## Finding the pressure that gives AlNi2Ag (F-43m) the wanted lattice parameter a

At what pressure does the lattice parameter a of AlNi2Ag (F-43m) come to 5.9587 Å, within 0.0070 Å? This is settled by calculations with VASP using LAK. It should be kept in mind that the available settings are limited to 0, 3, 6 and 12 GPa.

A calculation at 0 GPa provides the starting value of 5.9988 Å. The result so far was too high, and since pressure usually shortens the lattice parameters, the next run used 6 GPa, which gave 5.9244 Å. On a linear estimate the target lies at about 3.2 GPa, and at 3 GPa, the nearest setting available, one obtains 5.9601 Å. This lies within the tolerance, and the search ended there.